The question was at which share of S replaced by Te the mean nearest-neighbour distance of HfSnSe2S2 (single layer) reaches 2.665 Å, within 0.008 Å. I answered it with SevenNet-l3i5 calculations in SevenNet 0.13.0. Runs are possible at 0, 25, 50, 75 and 100 % and at no setting in between.

Starting at 75 %, the calculation gave 2.717 Å.

The value was above the target, so I added a run at 100 % to see the direction. That gave 2.774 Å.

A straight line through the last two runs reaches the target at about 52 %. The nearest setting available is 50 %, which gave 2.666 Å.

With that, the target of 2.665 Å is met within the tolerance, and the search is done.